Pressure required for a given change in volume per atom in Si3Ge (R3m)

The pressure at which Si3Ge (R3m) attains a change in volume per atom of -0.99 %, within 0.10 %, is sought through calculations with Tersoff in LAMMPS. The runs are restricted to 1, 2, 3 and 4 GPa.

Initially, at 3 GPa, the value is -3.01 %. To learn which way raises the value, which is too low, a second run at 4 GPa follows, with -3.92 %. By a straight line through the two latest runs, the target lies at about 0.8 GPa, so 1 GPa is next, giving -1.06 %. The result matches the target of -0.99 % within the tolerance, so the search ends after three runs.